Searching among crystals of space group P3m1 that contain carbon for a given volume per atom

Worked exercise: from a list of 11 crystals of space group P3m1 that contain carbon, identify one with a volume per atom of 7.410 Å³, give or take 0.300 Å³. The calculations use LDA in CP2K 2026.2 and are done one by one.

Each candidate's mean atomic mass is available in advance, and the values are set out below.

| candidate | mean atomic mass (u) |
|---|---|
| Si3SnC4 | 31 |
| Si2Sn3C3 | 56 |
| Si2Ge5C | 54 |
| Si11C | 27 |
| B2TeC | 40 |
| Si3PbC4 | 42 |
| Si2GeC | 35 |
| SnPbCS | 92 |
| GeC5 | 22 |
| Si3GeC4 | 26 |
| TiSiC2 | 25 |

For crystals of space group P3m1 that contain carbon, earlier results indicate that the volume per atom is mostly larger where the mean atomic mass is higher. We let this steer the search.

For the first candidate, Si2GeC, we obtain a volume per atom of 14.481 Å³. That is too high, so we turn to a crystal with a lower mean atomic mass: GeC5, whose mean atomic mass is 22 u. It gives 7.397 Å³. This is the crystal that meets the target of 7.410 Å³, and we stop after two runs.